Calculations with PBE in VASP serve to find the share of As replaced by P at which the transverse speed of sound of GaAs (zinc blende) equals 3.01 km/s within 0.04 km/s. No settings other than 0, 25, 50, 75 and 100 % were accessible to the calculations.

The first run, at 75 %, gives 3.35 km/s. This is too high, and a single run does not show which way to go, so a second run is made at 50 %. It gives 3.16 km/s.

Drawn through the last two runs, a straight line meets the target at about 30 %. The next run is at 25 %, the nearest setting, and gives 2.99 km/s. The result meets the target of 3.01 km/s within the tolerance, so the search stops here.